We want the density of Co5Cu (P-6m2) at 9.113 g/cm³, within 0.040 g/cm³, and need the biaxial strain in the (0001) plane that gets us there. Method: PBE, program: VASP 6.6.1. The available settings are limited to -3, -1.5, 0, +1.5 and +3 %, and the answer must be sought among these.

Starting point 0 %, result 8.997 g/cm³. -3 % is the next setting to try, since the current value is too low and stretching a crystal usually lowers its density. It comes out at 9.393 g/cm³. Going by a linear estimate, about -0.9 %. The nearest setting is -1.5 %, giving 9.192 g/cm³. Neither -1.5 % nor 0 % gets within the tolerance of the target, although 9.113 g/cm³ lies between their results and the two settings are neighbours. The nearer one is -1.5 %, with 9.192 g/cm³. A straight line through both results crosses 9.113 g/cm³ at about -0.9 %.